Using VASP 6.6.1 with PBEsol, we search for the thickness of a film with (100) faces at which the surface energy of IrRu3 (Imm2) equals 3.816 J/m² to within 0.005 J/m². Calculations can be run only at the settings 4, 5.4, 6.7 and 8.1 Å.

We start with 8.1 Å and obtain 3.891 J/m². Too high at the first, end-of-range setting. That leaves settings on one side only. The next, 5.4 Å, gives 3.806 J/m².

The runs at 5.4 Å and 8.1 Å lie on either side of the target, so we try 6.7 Å in between and obtain 3.818 J/m². This value is close enough to the target, so the search is finished.